Using FLEUR with revPBE, the Fermi velocity is calculated for candidates from 9 crystals of space group R-3m, one at a time, until one reaches 5.8 ×10⁵ m/s within 0.3 ×10⁵ m/s. The crystal structures were relaxed beforehand with PBE, a different method from the one used for the values here. For each candidate, the mean atomic mass is available in advance, as follows.

```
candidate  mean atomic mass (u)
Ti2CN                        30
NiPd                         83
Hf2CN                        96
AgAu                        152
FePd                         81
Zr2CN                        52
Ga2Ag                        82
In2Ag                       113
CoPtO2                       72
```

Among crystals of space group R-3m, a higher mean atomic mass has mostly gone with a higher Fermi velocity in earlier results. This trend is used to choose which candidate to try. Starting with Hf2CN gives a Fermi velocity of 8.9 ×10⁵ m/s. This is too high, so a crystal with a lower mean atomic mass comes next: CoPtO2, whose mean atomic mass is 72 u. It gives 5.8 ×10⁵ m/s. This crystal is therefore the one being looked for.